A search among crystals with the wurtzite structure for a wanted value of density

Which of the 12 crystals with the wurtzite structure has a density within 0.30 g/cm³ of 11.53 g/cm³? I calculated the candidates in turn with PBE, using VASP.

Below, the candidates are listed with their mean atomic mass, known in advance.

| candidate | mean atomic mass (u) |
|---|---|
| BSe | 44.89 |
| CoO | 37.47 |
| PbTe | 167.40 |
| PbO | 111.60 |
| SiTe | 77.84 |
| InF | 66.91 |
| PbS | 119.63 |
| WC | 97.93 |
| IrBi | 200.60 |
| PbSe | 143.09 |
| BiAs | 141.95 |
| PtTe | 161.34 |

Among crystals with the wurtzite structure, a higher mean atomic mass has generally gone together with a higher density in earlier results. The selection here is guided accordingly.

For the first candidate, SiTe, the density comes out as 4.07 g/cm³. The value is too low. Moving to a higher mean atomic mass, the next candidate was IrBi, with 200.60 u, and it gave 11.63 g/cm³. The result agrees with 11.53 g/cm³, which identifies this crystal as the one sought.